Among 13 crystals of space group P4/mmm, I wanted to find one with a Debye temperature of 315.3 K, allowing 20.0 K. Rather than calculating all of them, I computed the Debye temperature with PET-OMAD-S in UPET for one candidate after another.

For each candidate the mean atomic mass is already known. It is listed in the following table.

| candidate | mean atomic mass (u) |
|---|---|
| Ti2TaNbRu4 | 97 |
| Zn2Sn2TeSe3 | 92 |
| CaMg2PN | 27 |
| Ag2BrCl | 83 |
| TiVC2 | 31 |
| Li2MgSb | 40 |
| Ca2YPC | 42 |
| GePbSe2 | 109 |
| Si2GeSn | 62 |
| TaNbRh6 | 111 |
| TaIr | 187 |
| SrMg4Si3 | 34 |
| HfAlC2 | 57 |

Earlier results for crystals of space group P4/mmm show that those with a higher mean atomic mass mostly have a lower Debye temperature. I use this to guide the choice of the next candidate.

For HfAlC2, the first candidate, I obtain 532.0 K. As the value is too high, I went on to GePbSe2, whose mean atomic mass of 109 u is higher. The calculation gives 213.5 K. The straight line through the previous two points meets the target at a mean atomic mass near 92 u. I chose Zn2Sn2TeSe3, at 92 u, as the nearest remaining candidate and found 232.2 K. Too low. The next choice is therefore Ag2BrCl, with a lower mean atomic mass of 83 u. Its result is 143.7 K. The result for Ag2BrCl does not follow the rule of thumb and lies further from the target. The mean atomic mass is therefore not the only factor, and I continue. Since the value falls short of the target, the next candidate should have a lower mean atomic mass. I chose Si2GeSn (62 u) and obtained 305.3 K. I stop here, since this crystal meets the target of 315.3 K.